Target: a formation energy of -2.0476 eV/atom, within 0.1000 eV/atom. The candidates are 10 crystals that contain tantalum. Their formation energy is calculated one by one with MACE-MPA-0 in MACE.

The table below shows the mean nearest-neighbour distance for each candidate. These values come from earlier calculations.

```
candidate          mean nearest-neighbour distance (Å)
TiTaGe (I4/mmm)                                  2.663
SrTaNO2 (Ama2)                                   2.137
TaNb2W2 (I4/mmm)                                 2.795
YTaGe2O6 (Fm-3m)                                 2.199
HfTaNb2C4 (Cmmm)                                 2.251
Ta2Ge (CdI2 type)                                2.599
K3TaNb2O9 (Amm2)                                 2.102
RbTaCuN2 (P-4m2)                                 2.253
La3TaO7 (Cmcm)                                   2.172
TaVN2 (Imm2)                                     2.134
```

Among crystals that contain tantalum, a larger mean nearest-neighbour distance mostly goes with a higher formation energy. Earlier results show this. The choice of candidate follows from it. The opening candidate is SrTaNO2, with a result of -2.5331 eV/atom. Too low. The next pick is HfTaNb2C4, whose mean nearest-neighbour distance is larger, at 2.251 Å. The result is -0.7252 eV/atom. A straight line through the last two results puts the target at a mean nearest-neighbour distance of about 2.168 Å. Of the remaining candidates, La3TaO7 comes nearest, at 2.172 Å. It gives -3.5568 eV/atom. The last two results define a straight line. It reaches the target at a mean nearest-neighbour distance of roughly 2.214 Å. YTaGe2O6, at 2.199 Å, is the nearest remaining crystal. It yields -2.0143 eV/atom. This is the crystal sought. The search is complete.